For Ru (hcp), the question was at which pressure its Fermi velocity would equal 6.83 ×10⁵ m/s, to within 0.01 ×10⁵ m/s. Runs with MS2 in GPAW 26.7.0 were made to answer it. The crystal structures had been relaxed with PBEsol before these calculations were made. Runs could be performed only at 0, 2.5, 5, 7.5 and 10 GPa.

The first run, at 0 GPa, gave 6.62 ×10⁵ m/s.

At the outermost setting the value was too low. This left the settings on one side only, and of these 5 GPa was taken next. It gave 6.73 ×10⁵ m/s.

A straight line through the last two runs reached the target at about 9.5 GPa. The nearest available setting was 10 GPa, which gave 6.84 ×10⁵ m/s.

This met the target within the tolerance, which concluded the search.

For reference, the runs were gathered in the following table in chronological order.

| pressure (GPa) | mean Fermi velocity (×10⁵ m/s) |
|---|---|
| 0 | 6.62 |
| 5 | 6.73 |
| 10 | 6.84 |